Setting the biaxial strain in the (0001) plane to reach a target band gap in GaBAsP (R3m)

This section finds the biaxial strain in the (0001) plane that gives GaBAsP (R3m) a band gap of 0.77 eV, within 0.02 eV. All runs used PBEsol as implemented in VASP. Only -1.2, 0, +1.2 and +2.4 % are available as settings for the runs.

Starting at 0 %, we obtain 0.57 eV. The value is too low, and one run does not show which way to go. A run at -1.2 % gives 0.42 eV. A straight line through the last two runs points to about +1.6 %. The run at +1.2 %, the nearest setting, gives 0.69 eV. The linear estimate is +1.9 %. The nearest setting we can use is +2.4 %. It gives 0.77 eV. The target was 0.77 eV, and this result is within the tolerance. The search ended after four runs.

We list the runs in the table below. They appear in the order in which they were made.

<table>
<tr><th>strain (%)</th><th>band gap (eV)</th></tr>
<tr><td>0</td><td>0.57</td></tr>
<tr><td>-1.2</td><td>0.42</td></tr>
<tr><td>1.2</td><td>0.69</td></tr>
<tr><td>2.4</td><td>0.77</td></tr>
</table>